The question was at which pressure the elastic constant C11 of GaSb (zinc blende) reaches 86 GPa, within 1 GPa. I answered it with PBEsol calculations in VASP. For the setting itself, the options are limited to 0, 1, 2, 3 and 4 GPa.

The first run, at 0 GPa, gave 81 GPa. After the first result came back too low at an end of the range, the search could only go one way. 1 GPa was next in line and returned 87 GPa. Since that falls inside the tolerance, no further runs were needed. In total it took two runs. An interpolation between the runs places exactly 86 GPa at about 0.83 GPa.